This memo describes a search for the pressure at which LiF (rock salt) has a minimum direct gap of 10.1 eV, within 0.1 eV. Each run is a calculation with PBEsol in PySCF 2.15.1. The available settings are limited to 0, 5, 10, 15 and 20 GPa, and no runs are possible between or beyond them.

The search begins at 0 GPa. The result is 9.0 eV. The starting setting sat at the edge of what is available, and the value it produced is too low. That leaves only settings on one side. Running 5 GPa next gives 9.6 eV. Drawing a straight line through the last two results gives about 9.2 GPa for the target. The closest setting that can be run is 10 GPa. It gives 10.1 eV. With this result inside the tolerance, the search for 10.1 eV is complete after three runs.